Here 10 crystals that contain silicon are checked one at a time for a Young's modulus of 377 GPa, to within 10 GPa, using WC in SIESTA.

We have the volume per atom for all candidates from earlier calculations. They are listed here.

| candidate | volume per atom (Å³) |
|---|---|
| ZnCu2SiS4 (I-4) | 17.70 |
| Si2SnO6 (C2) | 13.35 |
| Mg2Si (antifluorite) | 21.53 |
| Si3Ge (P-4m2) | 21.04 |
| MoSi2 (P6_222) | 13.39 |
| Si7C (P-43m) | 17.41 |
| Si7Ge (P-43m) | 20.71 |
| Cu2HgSiTe4 (I-42m) | 28.01 |
| WSi2 (I4/mmm) | 13.48 |
| ZnSiTe3 (R3c) | 25.88 |

Earlier results for crystals that contain silicon show that those with a larger volume per atom mostly have a lower Young's modulus. We use this to choose the next candidate.

The first candidate is Cu2HgSiTe4. Its Young's modulus comes out at 53 GPa. The result is too low. We move to Si7C, whose volume per atom is smaller at 17.41 Å³, and get 173 GPa. The value falls short, so we pick MoSi2, with a smaller volume per atom of 13.39 Å³. Its result is 376 GPa. That matches 377 GPa within the tolerance, so this is our crystal.